# Effect of pressure on the minimum direct gap of Ba2Sc4ZrHfO12 (Pm)

To find the pressure that gives Ba2Sc4ZrHfO12 (Pm) a minimum direct gap of 3.671 eV (within 0.007 eV), we ran a series of optB88-vdW calculations in SIESTA. Only the settings 0, 4, 8 and 16 GPa can be used here, so any value in between has to be judged from these runs.

At 0 GPa, the result is 3.527 eV.

Starting from an extreme setting, the first result was too low. Settings on that side are exhausted by definition, so we move inward to 8 GPa. The result there is 3.606 eV.

From a linear estimate through the last two points, the target should be reached at roughly 14.6 GPa. Running at the nearest setting, 16 GPa, gives 3.672 eV.

This is acceptably close to the target of 3.671 eV, so the search is complete.

For reference, every run is collected in the following table in the order it was carried out.

| pressure (GPa) | minimum direct gap (eV) |
|---|---|
| 0 | 3.527 |
| 8 | 3.606 |
| 16 | 3.672 |